To find which of 10 films that contain sulfur reaches an ionisation energy of 7.2 eV (within 0.1 eV), candidates were run one by one with PBEsol in the unnamed plane-wave code. For each candidate, the mean nearest-neighbour distance is already known from earlier calculations:

| candidate | crystal structure | film | mean nearest-neighbour distance (Å) |
|---|---|---|---|
| Zr5Ti5S2O18(100) | – | 10 Å, S at the surface | 1.96 |
| Zn3Hg2TeS4(11-20) | – | 8 Å, Te at the surface | 2.37 |
| ZnHgSeS(11-20) | R3m | 16.3 Å | 2.38 |
| ZrS2(001) | P2_1/c | 12.4 Å | 2.47 |
| Ba2SrS3(001) | Immm | 13.2 Å | 3.00 |
| Zn2CdHg3Se3S3(10-10) | P31m | 6.2 Å | 2.38 |
| ZnS(11-20) | R3m | 3.8 Å | 2.23 |
| SnSeS(110) | Imma | 8.0 Å | 2.56 |
| PbSbS2Br(100) | C2/m | 13.7 Å | 2.65 |
| Ba6Sr5Ca4S15(100) | – | 11 Å, Ca at the surface | 2.90 |

Guided by earlier results for films that contain sulfur, where a larger mean nearest-neighbour distance mostly came with a lower ionisation energy, the search picks candidates accordingly.

Starting with ZrS2(001) gives an ionisation energy of 5.4 eV. Since the result falls short, Zr5Ti5S2O18(100) is chosen for its smaller mean nearest-neighbour distance of 1.96 Å. Result: 7.2 eV. That matches the target of 7.2 eV, and the search ends after two runs.